The question considered is which biaxial strain in the (010) plane brings the band gap of Na2SiO3 (Cmc2_1) to 3.834 eV, with a tolerance of 0.008 eV. It is answered by PBEsol calculations in VASP 6.6.1. Results exist for the settings -1, 0, +1 and +2 % only. Intermediate settings were not computed.

The search begins at 0 %, where the result is 3.888 eV. The value is too high, and a single point does not indicate the direction of change. A second run at +2 % gives 3.779 eV. On a straight line through the last two results, the target lies at approximately +1.0 %. At +1 %, the closest available setting, the value is 3.835 eV. With this result the target of 3.834 eV is met within the tolerance, and the search ends.

The runs described above are listed in the table below in the order in which they were carried out.

| strain (%) | band gap (eV) |
|---|---|
| 0 | 3.888 |
| 2 | 3.779 |
| 1 | 3.835 |